The task is to find which of 10 crystals that contain sulfur has a band gap of 1.495 eV, within 0.060 eV. The band gap is calculated one candidate at a time with PBE in GPAW 26.7.0.

Previous calculations provide the formation energy of all candidates, as follows:

```
candidate           formation energy (eV/atom)
Ge2Te2SeS (C2/m)                       -0.0406
Ag2P2Te3S3 (Cm)                        -0.0064
In2SnTe2S2 (I-4m2)                     -0.2314
BaS (CsCl type)                        -1.8926
In2TeS (R-3m)                          -0.3200
MgZnCdS3 (P3m1)                        -0.9523
Na2LiAs3S6 (P2/m)                      -0.3981
Cr2CdS4 (spinel)                       -0.7301
Zr2Pb2Se5S (Amm2)                      -0.9143
CuSbS2 (R-3m)                          -0.1005
```

For crystals that contain sulfur, earlier results suggest a trend: the formation energy and the band gap tend to move in opposite directions, so those with a higher formation energy mostly have a smaller band gap. This guides which one to pick.

The first candidate is Ge2Te2SeS, and its band gap comes out at 0.000 eV. That is too low, so the next candidate should have a lower formation energy: BaS, with a formation energy of -1.8926 eV/atom. It gives 1.492 eV. That is close enough to 1.495 eV, so the search stops with this crystal.